# Matching a target effective electron mass across crystals of four elements

This page follows a search among 11 crystals of four elements for an effective electron mass of 0.215 mₑ, within 0.007 mₑ. Each candidate gets its own PBE+D3 calculation in CP2K 2026.2. The crystal structures used here are relaxed beforehand with PBEsol. The following table gives the band gap of the candidates, taken from earlier calculations.

| candidate | structure | band gap (eV) |
|---|---|---|
| KLaSn2O6 | P4/mmm | 1.29 |
| Mg2SiGeN4 | Pc | 3.51 |
| LaAl2BiO6 | R3 | 3.01 |
| AlGaIn2S6 | R3 | 0.94 |
| BaSrLi2H6 | P4/mmm | 1.96 |
| Sr2ZnTeO6 | C2/m | 1.53 |
| CsK3Pb2O6 | Pm | 1.50 |
| CsLiPb2Br6 | P4/mmm | 1.44 |
| Sr2Ga2HgO6 | R-3m | 0.68 |
| Mg4Si3GeN8 | P1 | 3.78 |
| Ag5PS4Cl2 | Amm2 | 1.40 |

Among crystals of four elements, a larger band gap mostly goes with a larger effective electron mass, according to earlier results. This guides which candidate we try. We start with LaAl2BiO6, which gives 0.340 mₑ. Too high, so we pick Sr2ZnTeO6, with a smaller band gap of 1.53 eV, and get 0.380 mₑ. Contrary to the rule of thumb, the value for Sr2ZnTeO6 lies further off, so the band gap is not the whole story. Since the value is too high, we try Sr2Ga2HgO6, which has a smaller band gap (0.68 eV). It gives 0.217 mₑ. So this crystal is the one we look for, found after three runs.